## Surface energy among films that contain indium

Target: a surface energy of 0.242 J/m², within 0.030 J/m². Candidates: 12 films that contain indium. Method: PBEsol in the unnamed plane-wave code, one calculation at a time.

From earlier calculations, the mean nearest-neighbour distance is known for every candidate. It is listed below.

```
candidate           crystal structure    film  mean nearest-neighbour distance (Å)
Mg2InCuS4(100)                  I-42m   5.6 Å                               2.3779
InPb4Te5(110)                  I4/mmm   9.6 Å                               3.1017
In2Ag3BiO6(010)                  C2/m   5.1 Å                               2.0519
In2AsP(11-20)                     R3m   6.3 Å                               2.5673
AlInSbP(11-20)                    R3m  10.5 Å                               2.5051
GaIn3N4(11-20)                    R3m   3.4 Å                               1.9663
GaInSb2(010)                       Cm  11.3 Å                               2.8811
ZnInAsSe(11-20)                   R3m   4.2 Å                               2.4361
InBiS2(100)                    P2_1/m  12.5 Å                               2.5885
AlGa2In3As3P3(010)                 Cm  12.2 Å                               2.4349
Ga2InAsP2(010)                   Imm2  12.0 Å                               2.3977
AlGaInAs3(10-10)               P6_3mc   7.1 Å                               2.4611
```

The choice rests on earlier results for films that contain indium. In these, the surface energy mostly falls as the mean nearest-neighbour distance rises.

First candidate: AlGaInAs3(10-10), giving 0.542 J/m². The result is above the target. So the next pick is GaInSb2(010), with a larger mean nearest-neighbour distance of 2.8811 Å. It gives 0.381 J/m². Since the result is too high, the next candidate has a larger mean nearest-neighbour distance. This is InPb4Te5(110), with 3.1017 Å. Its result: 0.267 J/m². That is close enough to 0.242 J/m². This crystal is the answer.